**Screening crystals that contain fluorine for a target band gap**

To identify which of 9 crystals that contain fluorine has a band gap of 6.53 eV, within 0.30 eV, candidates are calculated singly with AM05 in VASP 6.6.1. The calculations used structures previously relaxed with r2SCAN. For every candidate, the mean atomic mass is known in advance, as listed here.

| candidate | mean atomic mass (u) |
|---|---|
| K2AgSbF6 (Fm-3m) | 42.18 |
| RbKCa2F6 (Fm-3m) | 31.87 |
| CsRbAg2F6 (I422) | 54.81 |
| Cs2SiF6 (Fm-3m) | 45.32 |
| CuF (zinc blende) | 41.27 |
| K2GeF6 (P-3m1) | 29.42 |
| RbAgF3 (I4/mcm) | 50.07 |
| CaF2 (fluorite) | 26.02 |
| CaF2 (P6_3/mmc) | 26.02 |

As a guide, earlier data on crystals that contain fluorine show that the band gap is mostly smaller for those whose mean atomic mass is higher. For K2AgSbF6, the first candidate, the band gap comes out as 1.93 eV. This is below the target, so the next candidate has a lower mean atomic mass: CaF2 (fluorite), with a mean atomic mass of 26.02 u. It gives 7.40 eV. A straight line through the last two results puts the target at a mean atomic mass of about 28.59 u. Of the remaining candidates, K2GeF6 comes nearest (29.42 u) and gives 6.35 eV. This matches the target within the tolerance, so this crystal is the one sought.